Target band gap: 0.60 eV, within 0.10 eV. Candidates: 15 crystals that contain lead. Calculated one by one, GLLB-SC, GPAW. Geometry came from an earlier relaxation with PBEsol, not with the method used here.

Mean atomic mass for all candidates, known beforehand:

| candidate | structure | mean atomic mass (u) |
|---|---|---|
| Si5PbC6 | Cm | 35.0 |
| CdGePbTe4 | I-4 | 128.9 |
| Pb3SeS2 | Immm | 127.4 |
| BaSrPbF6 | P3m1 | 60.7 |
| PbTiO3 | P4mm | 60.6 |
| TaGaPb2N4 | P4mm | 90.1 |
| Pb2SeS | P3m1 | 131.4 |
| HgPbO2 | R-3m | 109.9 |
| MgHg2PbS4 | P3m1 | 95.1 |
| Pb4Se3S | Pm-3m | 137.2 |
| Zn2Pb2Te2SeS | P3m1 | 113.9 |
| SiPbO4 | I-4 | 49.9 |
| Pb2SeS | Fd-3m | 131.4 |
| CdPbSeS | R3m | 107.7 |
| SrTi2PbO6 | P4mm | 48.7 |

We pick using a trend seen before in crystals that contain lead. Those with a higher mean atomic mass mostly have a smaller band gap. The trend is not assumed beyond crystals that contain lead.

1. Began with TaGaPb2N4, which gives 1.43 eV.
2. Over target, so higher mean atomic mass next. Candidate CdPbSeS, mean atomic mass 107.7 u. Result: 1.18 eV.
3. The value is too high. With a higher mean atomic mass of 113.9 u, Zn2Pb2Te2SeS is next and gives 1.41 eV.
4. Wrong direction with Zn2Pb2Te2SeS, despite its mean atomic mass. Keep searching. Over target, so higher mean atomic mass next. Candidate CdGePbTe4, mean atomic mass 128.9 u. Result: 0.57 eV.

That matches the target of 0.60 eV. This is the crystal we looked for.